Finding the biaxial strain in the (100) plane that sets the mean nearest-neighbour distance of Cs2GeSnBr6 (P4/m)

At which biaxial strain in the (100) plane does the mean nearest-neighbour distance of Cs2GeSnBr6 (P4/m) reach 2.978 Å, within 0.002 Å? Calculations with PBEsol in GPAW 26.7.0 answer this. Only the values 0, +0.8, +1.6 and +2.4 % can be sampled in the calculations.

We start at 0 %. The result is 2.972 Å. The value so far is too low. We know that stretching a crystal usually moves its atoms apart. The next run therefore used +1.6 %. It gave 2.989 Å. From a straight line through the last two points, the target lies at about +0.56 %. The run at +0.8 % gives 2.981 Å. None of the available settings fits. The target of 2.978 Å lies between the results of the neighbouring settings 0 % and +0.8 %. Neither is close enough. The best is +0.8 %, which gives 2.981 Å. By a straight line, the target would be reached at about +0.53 %.

Below is the full list of runs, in the order in which they were made.

```
strain (%),mean nearest-neighbour distance (Å)
0,2.972
1.6,2.989
0.8,2.981
```